**On the strain along [0001] under uniaxial stress required for a given transverse strain of Zn5SeS4 (R3m)**

For Zn5SeS4 (R3m), the strain along [0001] under uniaxial stress is sought at which the transverse strain comes to -0.427 %, within 0.050 %. Each run is a calculation with PET-OMat-S in UPET. The set of settings at which calculations were possible is limited to -2, -1, +1 and +2 %.

Calculated at +1 %, the value is -0.217 %.
The value obtained so far is too high. Since a crystal that is stretched in one direction usually shrinks across it, the next run uses +2 %, which gives -0.431 %.
The target is thus reached within the tolerance, and the search ends here.
Interpolating between the calculated points, a value of exactly -0.427 % would correspond to roughly +1.98 %.